This report covers a search for the strain along [0001] under uniaxial stress that gives Si5SnC6 (P3m1) a volume per atom of 11.810 Å³ within 0.020 Å³, based on MACE-MPA-0 calculations in MACE. Only 0, +1.5, +3 and +4.5 % are available as settings for the runs.

The first run, at 0 %, gives 11.450 Å³. The result so far is too low, and stretching a crystal usually gives it more volume. On that basis the search continues with +3 %, which returns 11.694 Å³. A straight line through the two latest points meets the target near +4.4 %, so +4.5 % is chosen. Result: 11.818 Å³. The search ends here, since the result is close enough to the target. Total: three runs.